Target: a band gap of 2.97 eV for Sr2ZrTiO6 (I4/m), to within 0.01 eV. Variable: pressure. Calculations: TPSS, Quantum ESPRESSO. Lattice parameters and atomic positions come from an earlier relaxation with PBEsol. Calculations are available only at 0, 1.5, 3 and 6 GPa.

Run 1: 3 GPa, result 3.00 eV.
Above target, direction unknown. A second run at 1.5 GPa gives 2.97 eV.
This is within the tolerance of the target, and the search ends.